Which of 14 crystals of space group Cm has a Debye temperature of 600 K, within 20 K? We calculate the Debye temperature with PET-MAD-S 1.6 in UPET 0.3.1, one candidate at a time. We already know the mean nearest-neighbour distance of each candidate from previous calculations. The values are as follows.

```
candidate     mean nearest-neighbour distance (Å)
AlIn4Sb3As2                                 2.633
TaWSi3Ge                                    2.627
Sc3GaIn2N6                                  2.059
Ga6Sb4AsP                                   2.490
Al3In2Sb2As3                                2.546
MgCdSn3Se5                                  2.808
Al5InSbAs3P2                                2.448
Hf2Ti2CN3                                   2.181
Al2Ga3InN6                                  1.929
Al2GaSb2N                                   2.179
Zr3HfTiN5                                   2.225
TiCu4GeSe3S3                                2.292
AlGaIn4Sb6                                  2.754
ZrTaNb4N6                                   2.232
```

For crystals of space group Cm, earlier results link a larger mean nearest-neighbour distance to a lower Debye temperature in most cases. We let this steer the search.

1. Our first choice, MgCdSn3Se5, yields 149 K.
2. Too low. A smaller mean nearest-neighbour distance should help, so we try Hf2Ti2CN3 (2.181 Å) and get 603 K.

With this crystal the search is complete after two runs, since it is the one we are looking for.